# Finding the biaxial strain in the (0001) plane that gives Hf3Ti2Ga3 (P6_3/mcm) a chosen mean nearest-neighbour distance

The task is to find the biaxial strain in the (0001) plane at which Hf3Ti2Ga3 (P6_3/mcm) has a mean nearest-neighbour distance of 2.7389 Å, within 0.0030 Å. The calculations are carried out with r2SCAN in VASP. Calculations are possible at -1.2, 0, +1.2 and +2.4 %, but not at any setting in between.

At +2.4 %, the first calculation gives 2.7573 Å. At this stage the value is too high. We know that stretching a crystal usually moves its atoms apart, so we move to 0 % and obtain 2.7221 Å.

A linear estimate from the last two runs puts the target at about +1.1 %. The nearest setting we can use is +1.2 %, giving 2.7396 Å. This is within the tolerance, so the search stops here.